# Screening crystals of space group R-3m for a wanted lattice thermal conductivity at 300 K

The aim is to find which of 13 crystals of space group R-3m has a lattice thermal conductivity at 300 K of 21.7 W/(m K), within 0.8 W/(m K). The lattice thermal conductivity at 300 K is calculated for one candidate at a time with PET-OMAD-S in UPET. Earlier calculations provide the Debye temperature of each candidate, as listed below.

| candidate | elastic Debye temperature (K) |
|---|---|
| GaIn3Cd2O8 | 338.7 |
| RbYS2 | 298.9 |
| ScAl2InN4 | 767.5 |
| MgGeN2 | 819.4 |
| CsInS2 | 230.1 |
| YSc2InN4 | 627.1 |
| Al4C3 | 871.1 |
| Sc2AlIn2N5 | 630.9 |
| RbLaSe2 | 195.9 |
| CaMgO2 | 717.8 |
| NaCoO2 | 642.7 |
| CsLaSe2 | 170.3 |
| MgZnO2 | 635.0 |

Earlier results for crystals of space group R-3m show that those with a higher Debye temperature mostly have a higher lattice thermal conductivity at 300 K. This was used to guide the choice of the next candidate.

For the first candidate, YSc2InN4, the result is 9.4 W/(m K).

Too low, so a crystal with a higher Debye temperature is tried: Al4C3, at 871.1 K, which gives 22.0 W/(m K).

This is within the tolerance, and the search ended after two runs with this crystal.